The aim was to find the biaxial strain in the (0001) plane at which Mg2In3Ag3 (P-6m2) attained a mean nearest-neighbour distance of 3.016 Å within 0.002 Å. Calculations were performed with PET-OMat-S in UPET. Only the settings -2.4, -1.2, 0, +1.2 and +2.4 % were available for the calculations.

The starting point was +2.4 %, with a result of 2.978 Å.

With the first result too low at an end of the available range, all remaining candidates lay on a single side. 0 % was tried next and gave 2.990 Å.

Since the last change was in the correct direction but too small, we continued to -2.4 % and obtained 3.015 Å.

This met the target of 3.016 Å within the tolerance, completing the search after three runs.